Which strain along [1-100] under uniaxial stress brings the uniaxial stress of BN (P6_3/mmc) to 11.527 GPa? We accept results within 3.000 GPa. Each run is done with VASP 6.6.1 at the optB88-vdW level. Only the settings -3, -1.5, +1.5 and +3 % are available for runs.

Starting point: -1.5 %. This gives -12.910 GPa.

The last result is too low. The relevant physics is that more stretching needs more tensile stress. +1.5 % lies on the side this suggests. Its result is 12.233 GPa.

This matches 11.527 GPa within the tolerance. No further runs are needed.